The task is to find, among 9 films that contain arsenic, one whose ionisation energy is 4.699 eV to within 0.020 eV. Each candidate is calculated separately with PBE in GPAW.

We begin from earlier calculations, which give the following mean nearest-neighbour distance for the candidates.

```
candidate          crystal structure                    film  mean nearest-neighbour distance (Å)
Ga2InBiAs2(11-20)               P3m1                   8.6 Å                               2.5912
TlAs(110)                          –  9 Å, As at the surface                               2.7188
AlIn2SbAs2(100)                 Imm2                   8.7 Å                               2.6030
In5AsP4(100)                    Imm2                   8.5 Å                               2.5615
Al2AsP(11-20)                    R3m                   7.9 Å                               2.3805
Ga4InAs5(100)                   Imm2                   6.2 Å                               2.5056
GaAlAs2(11-20)                   R3m                  10.1 Å                               2.4719
Ga2InAs3(100)                  I-4m2                  10.4 Å                               2.5217
As2Te3(100)                     C2/m                  13.9 Å                               2.7389
```

In films that contain arsenic, as earlier results show, the ionisation energy is mostly lower where the mean nearest-neighbour distance is larger. This points to which candidate to take.

Our first choice is GaAlAs2(11-20), and its ionisation energy is 5.140 eV. Since the value is too high, we choose AlIn2SbAs2(100), whose mean nearest-neighbour distance is larger, at 2.6030 Å. Its result is 4.861 eV. A straight line through the last two results puts the target at a mean nearest-neighbour distance of about 2.6791 Å. Among the remaining candidates, TlAs(110) comes nearest, with 2.7188 Å, and gives 4.687 eV. Its value matches the target of 4.699 eV within the tolerance, and the search stops after three runs.